Among 14 crystals that contain rhenium, I searched for one with a Debye temperature of 213.83 K, within 10.00 K. The calculations used MACE-MPA-0 in MACE, one candidate per run. Below is the mean atomic mass of each candidate, known before the search.

| candidate | mean atomic mass (u) |
|---|---|
| Ta2ReW3 (Cmm2) | 183 |
| ReWO6 (P4/mmm) | 58 |
| Re3P (I-42m) | 147 |
| TiTaNb2Re4 (P2/m) | 145 |
| ReMo2O9 (P-3m1) | 44 |
| Re2MoO9 (P4/mmm) | 51 |
| Ba2LiReO6 (Fm-3m) | 56 |
| Re3Mo (Pmm2) | 164 |
| Mn2ReSnC (P4/mmm) | 85 |
| ReMoB2 (I-4m2) | 76 |
| Y2Re4Si2BC (C2/m) | 100 |
| CrRe2 (P-3m1) | 141 |
| TaReTe2S2 (Imm2) | 114 |
| AlRe3 (R-3m) | 146 |

I went by a trend seen in earlier results for crystals that contain rhenium. Those with a higher mean atomic mass mostly have a lower Debye temperature.

I started with Ba2LiReO6, which gives 323.84 K.

The value is too high. Next came Y2Re4Si2BC, with a higher mean atomic mass of 100 u. That gives 327.32 K.

Y2Re4Si2BC took the result further from the target. That shows the mean atomic mass is only a rough guide. Being above the target, this calls for a higher mean atomic mass. CrRe2, at 141 u, gives 272.52 K.

That is too high. So the next candidate has a higher mean atomic mass: Re3Mo, at 164 u. It gives 217.72 K.

So this is the crystal that meets 213.83 K.